This part asks at which biaxial strain in the (100) plane the mean nearest-neighbour distance of Si4SnC5 (I-4m2) comes to 1.911 Å, with a tolerance of 0.003 Å. To answer this, calculations were run with GFN1-xTB in tblite. It should be kept in mind that runs are possible only at -3, -1.5, 0, +1.5 and +3 %.

The first run, at 0 %, gives 1.937 Å. Because stretching a crystal usually moves its atoms apart, and the value at this point is too high, it makes sense to move to −3 %. This run gave 1.905 Å.

Since the target falls between the values at −3 % and 0 %, a run is made at −1.5 %, which lies in between. This gives 1.921 Å. No setting gives a result within the tolerance. The settings −3 % and −1.5 % are next to each other, and the target of 1.911 Å falls between their results. Of the two, −3 % comes closest with 1.905 Å, and a linear interpolation places the target at roughly −2.4 %.

All of these runs are collected in the following table, in the order they were carried out.

```
strain (%)  mean nearest-neighbour distance (Å)
0                                         1.937
−3                                        1.905
−1.5                                      1.921
```